The search covers 11 crystals of space group I-4m2, of which one with a formation energy of -1.0842 eV/atom, to within 0.0900 eV/atom, is required. Each candidate is calculated individually with PBEsol in VASP 6.6.1. The candidates, together with their volumes per atom from earlier calculations, are listed below.

```
candidate   volume per atom (Å³)
Be5SeS4                    14.70
MgHg2Te2Se                 32.28
Mg2VBiN4                   11.09
LiTa2SbN4                  10.87
CaCoNiGe2                  15.89
AlIn2Sb2As                 30.64
Hf2TiNbN4                  10.67
HfTiSi2O8                  10.23
Mg3TeSe2                   28.40
NbNiSi2                    13.29
TaVO4                      12.07
```

Earlier results for crystals of space group I-4m2 show that those with a larger volume per atom mostly have a higher formation energy, and this guides the choice of candidates.

For MgHg2Te2Se, the first candidate, the calculation yields -0.3688 eV/atom. This result is too high, so a crystal with a smaller volume per atom is taken next: Mg3TeSe2, with a volume per atom of 28.40 Å³. It gives -1.0693 eV/atom. The result matches the target of -1.0842 eV/atom, so this crystal is the one sought.